Finding the biaxial strain in the (0001) plane that gives MoS2 (P6_3/mmc) a prescribed density

The density of MoS2 (P6_3/mmc) is to be brought to 4.966 g/cm³, with a tolerance of 0.010 g/cm³, by varying the biaxial strain in the (0001) plane. All values are obtained from PBE+D3(BJ) calculations in VASP. Only a limited set of settings is available for the calculations, namely -1, 0, +1 and +2 %.

A first run is made at 0 %, and a value of 5.132 g/cm³ is obtained. The next setting is fixed by the observation that stretching a crystal usually lowers its density. As the present value is too high, the run is made at +1 %. It gives 5.051 g/cm³. The linear estimate from the last two runs is about +2.0 %. Since +2 % is the nearest available setting, it is chosen, and it gives 4.969 g/cm³. The target of 4.966 g/cm³ is thus met within the tolerance, and the search is complete after three runs.

All runs described above are listed below in the order in which they were carried out.

```
strain (%)  density (g/cm³)
0                     5.132
1                     5.051
2                     4.969
```